# Adjustment of volume per atom to obtain a given pressure in PbO (rock salt)

This section determines the volume per atom at which the pressure of PbO (rock salt) reaches -5.4 GPa, within 0.7 GPa. The question is answered by calculations with PBEsol in the unnamed plane-wave code. Only the settings 16.655, 17.003, 17.696, 17.709, 18.043 and 18.845 Å³ are accessible to calculation.

An initial calculation at 18.043 Å³ yields -3.5 GPa.

It is known that a smaller volume means a higher pressure. As the value at this stage is too high, the search proceeds to 18.845 Å³, which gives -6.8 GPa. No available setting reproduces the target of -5.4 GPa within the tolerance. It lies between the results for the neighbouring settings 18.043 Å³ and 18.845 Å³, of which 18.845 Å³ comes closer, giving -6.8 GPa. A straight line through the two results reaches the target at approximately 18.505 Å³.